Strain along [0001] under uniaxial stress as a control on the volume per atom of TaCrWC (P-3m1)

At which strain along [0001] under uniaxial stress does the volume per atom of TaCrWC (P-3m1) come to 12.714 Å³, within 0.020 Å³? We answer this with LDA calculations in VASP. Runs are available at -2.4, -1.2, 0, +1.2 and +2.4 % and at no other setting.

A first calculation at 0 % gives 12.628 Å³.
With the value too low, the study turns to the side that the physics favours, because stretching a crystal usually gives it more volume. It runs +1.2 % and obtains 12.705 Å³.
This falls inside the tolerance, and no further run is needed.